The minimum direct gap of WSe2 (P6_3/mmc) depends on the biaxial strain in the (0001) plane. Runs with LDA in Quantum ESPRESSO are used to find where it comes to 1.79 eV, within 0.02 eV. Runs can only be done at -1.2, 0, +1.2 and +2.4 %. Nothing in between is available.

The search begins at 0 %, with a result of 1.61 eV.

With the value too low and no trend from one run, the next calculation at −1.2 % gives 1.78 eV.

This lies within the tolerance, and the search ends.